### Identifying a crystal of suitable ionisation energy among films with (010) faces

This section searches 14 films with (010) faces for an ionisation energy of 5.30 eV, with a tolerance of 0.07 eV. Each candidate is calculated in turn with PBEsol using GPAW.

The table below lists the band gap of every candidate, taken from earlier calculations.

| candidate | crystal structure | film | band gap (eV) |
|---|---|---|---|
| AlIn3As2P2(010) | Cm | 6.2 Å | 0.43 |
| ZnBeTeS(010) | Cm | 5.8 Å | 1.58 |
| Si3Ge(010) | Cc | 6.7 Å, H-capped | 0.53 |
| Cu2GeS3(010) | Cc | 11.1 Å | 0.46 |
| Ga5SbAs4(010) | Cm | 8.1 Å | 0.85 |
| CuAgSnSe3(010) | Cm | 4.1 Å | 0.60 |
| CsHClF(010) | Ima2 | 3.4 Å | 5.04 |
| CaCdS2O8(010) | Amm2 | 6.9 Å | 3.87 |
| In6SbAs5(010) | Cm | 13.1 Å | 0.49 |
| MgZnO2(010) | Pmc2_1 | 11.2 Å | 1.73 |
| BaAg2SnSe4(010) | I222 | 3.7 Å | 1.82 |
| ZnCd3Te4(010) | Cm | 11.3 Å | 1.57 |
| Ge4TeSeS2(010) | Cm | 7.9 Å | 0.73 |
| Ge7C(010) | Cm | 3.8 Å | 0.64 |

For films with (010) faces, earlier results indicate that the band gap and the ionisation energy mostly rise together: a larger band gap tends to accompany a higher ionisation energy. The choice of candidates follows this.

The first candidate is ZnBeTeS(010), with an ionisation energy of 5.74 eV.

Because the result is too high, Ge4TeSeS2(010) is calculated next. Its band gap of 0.73 eV is smaller, and it yields 4.85 eV.

From a linear estimate, the target corresponds to a band gap of about 1.16 eV. The search continues with Ga5SbAs4(010), whose band gap of 0.85 eV is nearest, and obtains 4.89 eV.

This result is too low, so the next candidate has a larger band gap: ZnCd3Te4(010), with 1.57 eV. It gives 5.32 eV.

With this result the search for a crystal matching 5.30 eV is complete.